### Selecting by mean nearest-neighbour distance among crystals that contain selenium

I sought, among 10 crystals that contain selenium, a crystal with a mean nearest-neighbour distance of 2.8559 Å within 0.0200 Å. The mean nearest-neighbour distance was computed with PBE+D3(BJ) in CP2K 2026.2, one candidate at a time.

The table below gives the mean atomic mass of every candidate, which was known before the search began.

```
candidate      structure  mean atomic mass (u)
Na2In2SeO3          Imm2                  50.3
Cd6TeSe2S3            Cm                  88.0
Cu2SeS              P3m1                  59.5
Li2CdSiSe4           I-4                  58.8
AlGaTeSe2            R3m                  76.4
Bi4Sb4Te5SeS6         Pm                 111.6
ZnHgSe2              R3m                 106.0
GaCuSe2            I-42d                  72.8
BiSbSe3              R3m                 113.5
Zn4Te2SeS             Pm                  78.5
```

For crystals that contain selenium, previous results indicate that the mean nearest-neighbour distance is mostly larger when the mean atomic mass is higher. This tells me which candidate to take next. The first candidate is GaCuSe2, with a mean nearest-neighbour distance of 2.4199 Å. As the value is too low, I went on to BiSbSe3, whose mean atomic mass of 113.5 u is higher. The calculation gives 2.8786 Å. A straight line through the last two results puts the target at a mean atomic mass of about 111.5 u. Of the remaining candidates, Bi4Sb4Te5SeS6 comes nearest, at 111.6 u, and it gives 2.8452 Å. This crystal is the one sought, and three runs were enough to find it.